At which biaxial strain in the (100) plane does the volume per atom of Ni2SiGe (Pmc2_1) come to 12.940 Å³, within 0.008 Å³? This is determined below with PBE in VASP. The settings considered here are restricted to -1.5, -1, -0.5 and 0 %.

An initial run is made at 0 % and results in 12.984 Å³. It is known that stretching a crystal usually gives it more volume. With the current value too high, the calculation was therefore repeated at −0.5 %, which yielded 12.937 Å³. With this value, the target of 12.940 Å³ is met within the tolerance, so the search was ended after two runs. Exactly 12.940 Å³ is estimated, by interpolation between the runs, to lie at about −0.468 %.